We have 12 crystals that contain iodine and want the one whose mean nearest-neighbour distance is 2.59 Å, within 0.02 Å. Each candidate gets its own MACE-MPA-0+D3(BJ) calculation in MACE, one after another.

We already know the mean atomic mass of all the candidates:

| candidate | structure | mean atomic mass (u) |
|---|---|---|
| HfIN | R-3m | 106.47 |
| InAuI4 | C2/m | 136.56 |
| CdHg3I8 | Pmm2 | 144.12 |
| PtI2 | P2_1/c | 149.63 |
| CaMg2I6 | C2/m | 94.45 |
| Hg2PbI6 | R3m | 152.20 |
| La2I3Cl3 | Amm2 | 95.61 |
| Bi2IBr | C2/m | 156.19 |
| YI3 | C2/m | 117.40 |
| GaCuI4 | P2/m | 106.81 |
| SI2O6 | C2/c | 42.43 |
| GaSbI3Cl3 | P3 | 84.82 |

Earlier results for crystals that contain iodine show that a higher mean atomic mass mostly goes with a larger mean nearest-neighbour distance, and we use that to pick the next candidate. The first calculation is for Hg2PbI6, and the result is 3.10 Å. The result is too high, so a crystal with a lower mean atomic mass comes next: GaCuI4, with a mean atomic mass of 106.81 u. It gives 2.79 Å. A straight line through the last two results puts the target at a mean atomic mass of about 77.53 u. Among the candidates left, GaSbI3Cl3 comes nearest with 84.82 u, and it gives 2.58 Å. With that result, close to 2.59 Å, this crystal is the one the search was looking for.